**Tuning the band gap of GaInO3 (R-3) by biaxial strain in the (0001) plane**

We ask at which biaxial strain in the (0001) plane the band gap of GaInO3 (R-3) reaches 2.85 eV, within 0.03 eV. HSE06@PBE calculations in GPAW 26.7.0 answer this. The structures come from an earlier relaxation with PBE. Calculations are available only at -2, -1, 0, +1 and +2 %.

A first run at 0 % yields 2.98 eV.

This is too high. One run does not show which way to go. A second run at -2 % gives 3.18 eV.

Drawing a straight line through the last two results points to about +1.3 %. At the nearest setting, +1 %, the result is 2.84 eV.

This value is close enough to 2.85 eV. The search is complete after three runs.